# Search over biaxial strain in the (001) plane for a target minimum direct gap in Li3Sb (Fm-3m)

We look for the biaxial strain in the (001) plane that gives Li3Sb (Fm-3m) a minimum direct gap of 2.468 eV, to within 0.009 eV, using PBEsol in Quantum ESPRESSO. We can run the calculations only at -1.6, -0.8, 0, +0.8 and +1.6 %.

First run at 0 %: 2.428 eV. That is too low, and one run does not show which way to go. A second run at +1.6 % gives 2.320 eV.

We fit a straight line to the last two runs, which hits the target near -0.59 %. The run at -0.8 %, closest to that, gives 2.472 eV. This meets the target of 2.468 eV, so no further runs are needed.

Here are the runs from this entry, in the order they ran.

| strain (%) | minimum direct gap (eV) |
|---|---|
| 0 | 2.428 |
| 1.6 | 2.320 |
| -0.8 | 2.472 |